This section determines the pressure at which TiSiO4 (F-43m) has a volume per atom of 20.224 Å³, to within 0.070 Å³, using MACE-MPA-0+D3(BJ) calculations in MACE 0.3.16. I could run the calculations only at the following settings: 0, 2, 4 and 6 GPa.

My first calculation was made at 4 GPa and gave 20.002 Å³.

It is known that pressure lowers the volume per atom. Because the current value was too low, this pointed to 0 GPa as the next setting, and the run there gave 20.717 Å³.

A straight line through the last two runs reaches the target at about 2.8 GPa. The nearest available setting is 2 GPa, and it gave 20.344 Å³.

This search found no suitable setting. For the neighbouring settings 2 GPa and 4 GPa, the results lie on either side of 20.224 Å³, each outside the tolerance. I take 2 GPa, at 20.344 Å³, as the closest, and linear interpolation suggests about 2.7 GPa.